# Which of the films with (0001) faces has the wanted surface energy

Using PET-OMat-S in UPET, candidates among 11 films with (0001) faces are calculated one by one until one has a surface energy within 0.090 J/m² of 2.606 J/m². Known mean nearest-neighbour distances of the candidates, from earlier calculations, are listed below.

```
candidate,crystal structure,film,mean nearest-neighbour distance (Å)
K3P(0001),P6_3/mmc,20.3 Å,3.35
In(0001),R-3m,22.7 Å,3.35
Rh3Si2(0001),P-3m1,10.1 Å,2.41
Zr3CN(0001),R-3,5.3 Å,2.14
TaCo3(0001),R-3m,16.4 Å,2.50
WSi2(0001),P6_222,6.6 Å,2.56
CoNi2(0001),CdI2 type,18.0 Å,2.46
ZrFe6Ge4(0001),R-3m,19.7 Å,2.51
FeCo2(0001),P-3m1,12.3 Å,2.48
In3Cd(0001),P6_3/mmc,5.4 Å,3.31
Pb(0001),hcp,8.9 Å,3.49
```

Earlier results for films with (0001) faces show that those with a larger mean nearest-neighbour distance mostly have a lower surface energy. This guides the choice of the next candidate.

Candidate one, TaCo3(0001), has a surface energy of 2.377 J/m². Below the target: a smaller mean nearest-neighbour distance is needed, and CoNi2(0001), at 2.46 Å, gives 1.894 J/m². With CoNi2(0001), the result moved away from the target, which the rule of thumb did not predict. Mean nearest-neighbour distance is not everything, and the search continues. Since the value is too low, the search moves to a smaller mean nearest-neighbour distance. The choice is Zr3CN(0001) (2.14 Å), which gives 2.644 J/m². Match found. The search is complete after three runs.